For Cu6PtIr3 (P-6m2), the pressure was sought at which the lattice parameter c equalled 21.02 Å to within 0.01 Å. The lattice parameter c was calculated with PBE+D3(BJ)-ATM using the unnamed plane-wave code. Only the settings 0, 2, 4, 6 and 8 GPa were accessible to the calculations.

At 0 GPa, the initial calculation yielded 21.31 Å. The current value was too high, and because pressure usually shortens the lattice parameters, the search turned to the side this implied. At 2 GPa the result was 21.23 Å. A linear estimate put the target at approximately 7.3 GPa. The closest setting that could be used was 8 GPa, where the result was 21.02 Å. As this was within the tolerance, the search stopped at that point.